Selection among crystals of three elements by formation energy

Among 8 crystals of three elements, we seek one with a formation energy of -1.187 eV/atom within 0.060 eV/atom. The formation energy is calculated for one candidate at a time with r2SCAN in VASP 6.6.1.

Known values of mean atomic mass for the candidates are given below.

| candidate | structure | mean atomic mass (u) |
|---|---|---|
| NaTiO2 | R-3m | 25.71 |
| Ru4GeP | P4mm | 84.65 |
| Cu2PbO2 | I4_1/amd | 73.26 |
| Cd4SnSe5 | R-3m | 96.32 |
| Mg3Hg2O5 | Immm | 55.41 |
| YAlN2 | P4/nmm | 35.98 |
| LaZnNi | P-62m | 87.66 |
| Sn2As2O7 | Fd-3m | 45.39 |

Among crystals of three elements, previous calculations indicate that a higher mean atomic mass generally accompanies a higher formation energy, and the selection is made accordingly.

1. We begin with YAlN2, for which the formation energy comes out as -1.477 eV/atom.
2. With the result too low, Sn2As2O7 is selected for its higher mean atomic mass (45.39 u). Its calculated value is -1.191 eV/atom.

Accordingly, this is the crystal in question, and the search ends here.